**Finding a crystal with the wanted electron affinity among films that contain phosphorus**

I was looking for one among 10 films that contain phosphorus with an electron affinity of 4.83 eV, to within 0.04 eV. Each candidate was calculated in turn in VASP using PBEsol. The table below lists the band gap of each candidate, taken from earlier calculations.

<table>
<tr><th>candidate</th><th>crystal structure</th><th>film</th><th>band gap (eV)</th></tr>
<tr><td>Al6SbAs3P2(10-10)</td><td>P31m</td><td>6.0 Å</td><td>0.8</td></tr>
<tr><td>AlGa2P2N(100)</td><td>Imm2</td><td>3.6 Å</td><td>1.0</td></tr>
<tr><td>Li3AgPCl(11-20)</td><td>R3m</td><td>10.6 Å</td><td>1.5</td></tr>
<tr><td>GaInAsP(010)</td><td>Pm</td><td>18.3 Å</td><td>0.9</td></tr>
<tr><td>Ga3As2P(100)</td><td>Pmn2_1</td><td>5.9 Å</td><td>0.2</td></tr>
<tr><td>GaP(11-20)</td><td>wurtzite</td><td>11.5 Å</td><td>1.4</td></tr>
<tr><td>AlIn2P3(11-20)</td><td>P3m1</td><td>6.1 Å</td><td>0.6</td></tr>
<tr><td>CdGeP2(110)</td><td>I-42d</td><td>6.1 Å</td><td>0.6</td></tr>
<tr><td>AlP(110)</td><td>zinc blende</td><td>9.7 Å</td><td>0.9</td></tr>
<tr><td>Al2GaP3(11-20)</td><td>P3m1</td><td>3.9 Å</td><td>2.0</td></tr>
</table>

In earlier results for films that contain phosphorus, the electron affinity was mostly smaller when the band gap was larger, which I used to pick the next candidate.

I started with GaInAsP(010), which gave 4.11 eV.

Too low, so I moved to a smaller band gap and tried Ga3As2P(100), whose band gap is 0.2 eV. The result was 4.94 eV.

The result was above the target, so the next candidate needed a larger band gap. I chose AlIn2P3(11-20) (0.6 eV), which gave 4.82 eV.

Since that was close enough to 4.83 eV, this crystal was the one sought.